The question is which of 13 crystals that contain aluminium reaches a formation energy of -0.39 eV/atom to within 0.06 eV/atom. Candidates are calculated one after another with SevenNet-l3i5 in SevenNet 0.13.0.

The volume per atom of each candidate is known from earlier calculations and is listed below.

| candidate | volume per atom (Å³) |
|---|---|
| Al4Co2NiIr (Pmm2) | 12.4 |
| AlCu2IN2 (I-4m2) | 13.8 |
| Na3Al3Ga2N6 (P-6) | 12.5 |
| TiTaAl2 (Pmmm) | 16.5 |
| Al5Cu (P4/mmm) | 15.5 |
| Y2Sc6AlGaN10 (P1) | 11.9 |
| ZrAl6W (C2/m) | 16.2 |
| TaNb5Al4Mo6 (C2) | 16.5 |
| V6AlSb (Pm-3) | 14.5 |
| Al2NiRh (P4/mmm) | 13.0 |
| YAl3N4 (P-43m) | 12.6 |
| MgHfAl2O6 (Imm2) | 9.7 |
| AlGa2InSb2AsP (Cm) | 27.1 |

Earlier results for crystals that contain aluminium show that those with a larger volume per atom mostly have a higher formation energy. This guides the choice of candidates.

1. The search starts with MgHfAl2O6, which gives -2.99 eV/atom.
2. Too low. Moving to a larger volume per atom, the search takes TiTaAl2, whose volume per atom is 16.5 Å³, and obtains -0.35 eV/atom.

The crystal sought has thus been found, and the search is complete.